For Mg2In3Cd3 (P1) I look for the share of Mg replaced by Zn at which the volume per atom comes to 22.24 Å³, within 0.05 Å³, using PBEsol calculations in the unnamed plane-wave code. Keep in mind that the only settings I am able to compute are 0, 25, 50, 75 and 100 %.

I begin at 100 %, which gives 21.27 Å³. Since the first run sat at the edge of the range and fell short, I can only move in one direction. I take 75 % and obtain 21.61 Å³. The linear estimate from the last two runs is about 29 %. The nearest setting I can use is 25 %, and there I obtain 21.95 Å³. The value moved towards the target without reaching it, so I go further, to 0 %. It gives 22.24 Å³. This is near enough to 22.24 Å³, and the search is finished.